Which of 13 crystals that contain magnesium has a maximum zone-centre phonon frequency without LO shift of 624.70 cm⁻¹, within 10.00 cm⁻¹? We calculate the maximum zone-centre phonon frequency without LO shift one candidate at a time with PBEsol in VASP 6.6.1.

Earlier calculations provide the bulk modulus for every candidate, as summarised below.

```
candidate    structure  bulk modulus (GPa)
Mg3ZnS4          Pm-3m               83.34
MgZnSe2           R-3m               72.94
MgGeN2           I-42d              157.16
Mg3BiH3          Pm-3m               37.21
NaMgBi          P4/nmm               25.92
MgZn2CdO4          R3m              124.06
Mg3P        Cu3Au type               52.86
Mg3ZnO4          Pm-3m              167.79
MgGeSnS3          P3m1               70.32
MgCd3Se2S2        P3m1               55.50
LiMgSb          P6_3mc               33.94
Mg3PbSe4         P-43m               43.22
MgZn2CdS4           Pm               67.23
```

The choice of candidates was guided by earlier results for crystals that contain magnesium, in which a higher bulk modulus mostly came with a higher maximum zone-centre phonon frequency without LO shift.

We begin with MgCd3Se2S2, which gives 346.77 cm⁻¹.

The value falls short of the target, so the next candidate has a higher bulk modulus. This is MgZn2CdO4, with 124.06 GPa, and it gives 595.78 cm⁻¹.

To raise the result, we choose a crystal with a higher bulk modulus, MgGeN2 at 157.16 GPa, which gives 735.98 cm⁻¹.

The guiding rule, applied to the results gathered so far, narrows the bulk modulus of the wanted crystal to the range from 124.06 GPa to 157.16 GPa. None of the candidates left to try falls within it, so the screening stops short of its aim, the nearest value being the 595.78 cm⁻¹ found for MgZn2CdO4.